## Selecting among crystals of space group R3m that contain antimony by bulk modulus

This section identifies which of 13 crystals of space group R3m that contain antimony reaches a bulk modulus of 44 GPa to within 4 GPa. Each candidate is calculated in turn with PBE in VASP.

For each candidate, the formation energy from earlier calculations is given below.

```
candidate    formation energy (eV/atom)
AgSbS2                          −0.1276
Nb2MnCoSb2                      −0.3206
In4SbAsP2                       −0.1663
B4SbAsP2                        −0.0091
Sb7As                            0.0144
Ga4SbAsP2                       −0.2777
Zr2Rh2BiSb                      −0.8545
Ga3InSb4                        −0.1320
Al4GaSb2As3                     −0.3129
Al4InSb5                        −0.1432
Al4SbAsP2                       −0.4190
Al3GaSb3As                      −0.2155
Al3InSbAs3                      −0.3227
```

Among crystals of space group R3m that contain antimony, a higher formation energy mostly goes with a lower bulk modulus, according to earlier results. The search uses this trend. The first candidate is Al3GaSb3As, with a calculated bulk modulus of 51 GPa. Since the result exceeds the target, the next candidate has a higher formation energy. This is In4SbAsP2 (−0.1663 eV/atom), which gives 49 GPa. This is above the target, so a crystal with a higher formation energy is next: Al4InSb5, with −0.1432 eV/atom. It gives 47 GPa. The search is thus complete after three runs, with this crystal as the result.